Using GPAW and PBE, we sought the pressure at which the lattice parameter c of GeSnN2 (I-42d) comes to 7.266 Å, with a tolerance of 0.040 Å. We can run at 0, 3, 6 and 9 GPa and at no other setting.

The run at 0 GPa comes first and gives 7.619 Å. The current value is too high. Pressure usually shortens the lattice parameters, so 6 GPa is the next choice, and it gives 7.184 Å. As the target falls between the results for 0 GPa and 6 GPa, the run at 3 GPa is next, with 7.381 Å. No available setting reaches 7.266 Å within tolerance. It lies between the results for the neighbours 3 GPa and 6 GPa, of which 6 GPa is closer, with 7.184 Å. A straight line between them gives about 4.8 GPa.